Finding the biaxial strain in the (0001) plane at which Zn2GeSnO6 (R3) reaches a target density

At which biaxial strain in the (0001) plane does the density of Zn2GeSnO6 (R3) reach 6.53 g/cm³, within 0.02 g/cm³? This question is answered by calculations with rigid-ion Morse in LAMMPS 22 Jul 2025. Only the settings -2.4, -1.2, 0, +1.2 and +2.4 % can be used in the calculations.

We begin at 0 % and obtain 6.64 g/cm³. The value obtained so far is too high. Since stretching a crystal usually lowers its density, the next run uses +2.4 %, which gives 6.43 g/cm³. A linear estimate from the last two runs places the target near +1.3 %. We therefore run at +1.2 %, the closest setting available, and obtain 6.53 g/cm³. This agrees with the target of 6.53 g/cm³ within the tolerance, which concludes the search after three runs.

All of the runs discussed so far are collected in the following table, in the order of execution.

| strain (%) | density (g/cm³) |
|---|---|
| 0 | 6.64 |
| 2.4 | 6.43 |
| 1.2 | 6.53 |